# Search for the pressure at which SrZrCo2O6 (P4/mmm) reaches a target mean nearest-neighbour distance

The target is a mean nearest-neighbour distance of 1.9758 Å for SrZrCo2O6 (P4/mmm), with an accepted deviation of 0.0020 Å. The required pressure is found from a series of optB88-vdW calculations in SIESTA 5.4.2. Only the settings 0, 3, 6, 9 and 12 GPa are available for runs.

The search is started at 3 GPa, where 1.9998 Å is found. So far the result is too high. It is known that pressure usually brings the atoms closer together. The search is therefore moved to 9 GPa, and 1.9835 Å is obtained. A straight line through the last two runs reaches the target at about 11.8 GPa. The nearest available setting, 12 GPa, is used next and gives 1.9756 Å. The target is thereby met within the tolerance, so no further runs are made.

The runs described in this section are collected below in the sequence in which they were made.

```
pressure (GPa)  mean nearest-neighbour distance (Å)
3                                            1.9998
9                                            1.9835
12                                           1.9756
```